Matching a target formation energy within crystals that contain selenium

Which of 10 crystals that contain selenium has a formation energy of -0.41 eV/atom, within 0.03 eV/atom? I calculate the formation energy one candidate at a time with PBEsol in Quantum ESPRESSO. Known values of the mean atomic mass for the candidates:

| candidate | mean atomic mass (u) |
|---|---|
| K4TeSe (R-3m) | 60 |
| Na3PSe2S2 (P2_1) | 40 |
| Au3Se2 (P-42_1m) | 150 |
| Zn3Cd3HgSe7 (R3m) | 92 |
| VSe (NiAs type) | 65 |
| Zn4Cd4Te7Se (P3m1) | 105 |
| Cd4Se3S (Pm) | 90 |
| Zn2TeSe (Pmn2_1) | 84 |
| CaMgSc4Se8 (F-43m) | 63 |
| ZrPtPb3Se7 (I4mm) | 122 |

I rely on a trend from earlier results for crystals that contain selenium: those whose mean atomic mass is higher mostly have a formation energy that is higher. My first run is for K4TeSe. The formation energy is -1.03 eV/atom. Below the target, so the next candidate should have a higher mean atomic mass. Zn4Cd4Te7Se, at 105 u, gives -0.38 eV/atom. This crystal meets the target, which ends the search after two runs.